The aim is to identify, among 11 films that contain antimony, one with an ionisation energy of 4.824 eV within 0.060 eV, and to this end the candidates are calculated one at a time with LDA in SIESTA 5.4.2. The calculations start from crystal structures that had already been relaxed with PBEsol.

Earlier calculations have already provided the band gap for every candidate, and these values are collected below.

| candidate | crystal structure | film | band gap (eV) |
|---|---|---|---|
| Sb4Te5Se(010) | Cm | 4.2 Å | 1.197 |
| BaCd2Sb2(10-11) | P-3m1 | 11.0 Å | 0.520 |
| Ga5SbP4(100) | I-4m2 | 7.9 Å | 0.486 |
| Ge15Sb2N18(0001) | – | 8 Å, Sb at the surface | 0.711 |
| Li3SbO4(100) | I4/mmm | 8.3 Å | 1.911 |
| B2SbAs(11-20) | R3m | 8.9 Å | 0.313 |
| AuGe2SbTe5(11-20) | P3m1 | 4.2 Å | 0.379 |
| Li4CuAuSb2(11-20) | R3m | 4.5 Å | 0.225 |
| Al2InSbAs2(100) | Imm2 | 4.2 Å | 1.466 |
| Al4GaSb2As3(11-20) | R3m | 8.3 Å | 0.848 |
| AlGaIn2Sb4(11-20) | P3m1 | 11.2 Å | 0.892 |

For films that contain antimony, earlier results indicate that a larger band gap mostly comes with a higher ionisation energy. This relation is used to direct the search.

The first crystal calculated is Al2InSbAs2(100), which gives 5.329 eV. The result lies above the target, so the next candidate should have a smaller band gap. This is Sb4Te5Se(010), whose band gap is 1.197 eV, and it yields 4.897 eV. The result is too high, so a candidate with a smaller band gap is needed, and AlGaIn2Sb4(11-20), at 0.892 eV, gives 4.826 eV. The search therefore ends with this crystal, which matches the target of 4.824 eV after three runs.